Calculations with vdW-DF-cx (VASP) are used to find the pressure that brings the Fermi velocity of TiAl (P4/mmm) to 3.787 ×10⁵ m/s, within 0.006 ×10⁵ m/s. Calculations are available only at the following settings: 0, 2, 4, 6 and 8 GPa.

The first run, at 0 GPa, gives 3.665 ×10⁵ m/s. An extreme setting was tried first. Its result was too low, which leaves only the settings on one side of it. Of these, 2 GPa is run next and gives 3.698 ×10⁵ m/s.

A linear fit to the two most recent results places the target near 7.4 GPa. At 8 GPa, the nearest setting available, the result is 3.787 ×10⁵ m/s. With this result inside the tolerance, the search concludes after three runs.